**Searching among crystals of space group Cccm for a chosen maximum atomic spin moment**

A maximum atomic spin moment of 4.18 μB, within 0.20 μB, is the target. The 12 candidates are crystals of space group Cccm, and each is calculated individually with PBE+U in VASP. Earlier calculations give the volume per atom of every candidate. These values are collected in the table below.

```
candidate	volume per atom (Å³)
RbLiNiO2	14.21
BaEu2Zr2Te7	36.73
BaFeBO4	17.10
NaMnAgO2	15.35
CsNaCoO2	17.18
EuGa2Te4	33.85
RbFeAgO2	17.92
KNiAgO2	15.99
EuAl2Se4	27.34
EuAl2S4	23.80
RbK3Ni2O4	18.32
KNaMnO2	16.35
```

Earlier results for crystals of space group Cccm point to a relation between volume per atom and maximum atomic spin moment. A larger volume per atom mostly comes with a larger maximum atomic spin moment. The search is guided by this relation.

The first candidate is EuAl2Se4. Its maximum atomic spin moment comes out as 6.74 μB.

The result is above the target. The next candidate, RbFeAgO2, has a smaller volume per atom of 17.92 Å³ and gives 4.05 μB.

The result meets the target of 4.18 μB within the tolerance. This crystal is the one sought, and the search ends after two runs.